# Screening films that contain indium for a given surface energy

The aim is to find, among 14 films that contain indium, a crystal whose surface energy is 0.560 J/m² to within 0.040 J/m². The surface energy was computed with PBEsol in GPAW 26.7.0, one candidate at a time. For each candidate, the mean nearest-neighbour distance is already known from earlier calculations, as listed below.

| candidate | crystal structure | film | mean nearest-neighbour distance (Å) |
|---|---|---|---|
| GaInSe2(100) | Pmn2_1 | 6.0 Å | 2.46 |
| AlInBiP(11-20) | R3m | 8.6 Å | 2.49 |
| In2CS(11-20) | P3m1 | 3.8 Å | 2.19 |
| AlIn2Sb2P(010) | Cm | 4.4 Å | 2.49 |
| Na3In(100) | I4/mmm | 4.8 Å | 3.25 |
| AlIn2SbAs2(11-20) | P3m1 | 8.6 Å | 2.58 |
| AlInS3(11-20) | R3c | 12.6 Å | 2.39 |
| AlInTeC(11-20) | R3m | 5.4 Å | 2.22 |
| InAlN2(010) | Pmc2_1 | 5.8 Å | 1.92 |
| Ca2In(010) | Pnma | 8.0 Å | 3.19 |
| ScInO3(0001) | R-3 | 19.1 Å | 2.06 |
| InI(001) | Cmcm | 7.0 Å | 3.21 |
| AlInO3(100) | C2/m | 18.9 Å | 1.85 |
| Na2Li4InSb(10-10) | R-3m | 4.2 Å | 2.82 |

The choice is guided by earlier results for films that contain indium: those with a larger mean nearest-neighbour distance mostly have a lower surface energy.

1. The first candidate is AlInS3(11-20), whose surface energy comes out as 0.642 J/m².
2. This is above the target, so we turned to AlInBiP(11-20), whose mean nearest-neighbour distance of 2.49 Å is larger. Its result is 0.487 J/m².
3. A straight line through the last two results puts the target at a mean nearest-neighbour distance of about 2.44 Å. Of the candidates left, GaInSe2(100) comes nearest (2.46 Å), and it gives 0.568 J/m².

With this result, the crystal is identified after three runs.